# Crystals that contain nickel screened for formation energy

Which of 10 crystals that contain nickel has a formation energy of -0.917 eV/atom, within 0.040 eV/atom? The formation energy is calculated with PBE in the unnamed code, one candidate at a time. The mean atomic mass of each candidate is known in advance:

```
candidate        structure  mean atomic mass (u)
Fe3NiAs8              P2/m                 68.80
MnNiPd2O4             C2/m                 48.81
Al12Ni2Rh6Ir3Ru       Fmm2                 72.35
ZnNiSn8               C222                107.38
NiPdSiGe            P2_1/m                 66.46
Fe7NiN2             P4/mmm                 47.76
AlNi2O4           I4_1/amd                 29.77
NiPtRu3Si5            P4mm                 69.74
NiAuSn2              P-3m1                123.27
Ni12Pd2Pt             C2/m                 74.15
```

Earlier results show a trend for crystals that contain nickel. Those whose mean atomic mass is higher mostly have a higher formation energy, and this guides the selection.

For ZnNiSn8, the first candidate, the formation energy comes out at -0.011 eV/atom. Too high. Next is MnNiPd2O4, whose mean atomic mass is lower at 48.81 u. Result: -0.940 eV/atom. With this result the crystal in question is found, after two runs.